## Share of N replaced by C needed for a chosen lattice parameter c in HfN (rock salt)

The lattice parameter c of HfN (rock salt) should come to 4.549 Å, within 0.005 Å. I search over the share of N replaced by C, with PBE in Quantum ESPRESSO. The available settings are 0, 33.3, 66.7 and 100 %, and nothing in between.

First run, at 33.3 %: 4.575 Å. Too high. One run does not show which way to go, so I try 100 %. It gives 4.652 Å.

From a straight line through the last two runs: about 11 %. Next run at 0 %, the closest I can use. Result: 4.546 Å. 0 % meets the target with 4.546 Å. I needed three runs.